The task is to find the strain along [001] under uniaxial stress at which BaSrZrTiO6 (Pmm2) has a uniaxial stress of 0.9 GPa, to within 0.2 GPa. Each run uses PBE in ABINIT. Runs can only be done at -1.5, -0.75, +0.75 and +1.5 %. Nothing in between is available.

The search begins at -1.5 %, with a result of -2.3 GPa.

We know that more stretching needs more tensile stress. With the value so far too low, the next setting to try is +0.75 %. It gives 0.9 GPa.

This meets the tolerance, which ends the search after two runs.